Finding the right band gap among crystals of space group R3m that contain phosphorus

The goal was to find, among 10 crystals of space group R3m that contain phosphorus, a crystal with a band gap of 1.6 eV, give or take 0.1 eV. Candidates were calculated one by one with PBE in CP2K. Before these calculations, the crystal structures had been relaxed with PBEsol. The table gives the mean atomic mass of each candidate, known in advance.

```
candidate   mean atomic mass (u)
TiWPC                         69
ScInPN                        51
Ga2Sb3P5                      66
AlInSbP                       74
AlGa4P5                       46
Al4GaSb2P3                    51
Al8SbAs3P4                    43
Ga5As4P                       68
GaIn3P4                       67
Al4GaP5                       33
```

Previous calculations on crystals of space group R3m that contain phosphorus had shown a tendency for the band gap to be smaller when the mean atomic mass was higher. That tendency guided which candidate came next.

The first candidate was Al8SbAs3P4, with a band gap of 0.9 eV. With the result too low, the next pick was Al4GaP5, whose mean atomic mass was lower at 33 u. It gave 1.6 eV. The match was close enough to 1.6 eV, and the search among the crystals ended with this one.